# Tuning the mean nearest-neighbour distance of V (bcc) through the share of V replaced by Zr

To find the share of V replaced by Zr at which V (bcc) attains a mean nearest-neighbour distance of 3.05 Å, within 0.02 Å, we performed a series of PBEsol calculations with VASP 6.6.1. Since runs are possible only at 0, 25, 50, 75 and 100 %, the answer is restricted to these values.

An initial calculation at 75 % yields 2.96 Å.

With the value below the target and only one run available, we probed the dependence with a calculation at 25 %, which gives 2.69 Å.

The straight line defined by the last two results crosses the target at approximately 92 %, so the next run was made at 100 %, the nearest available setting. It yields 3.05 Å.

The result is thus within the tolerance, and the search concluded after three runs in total.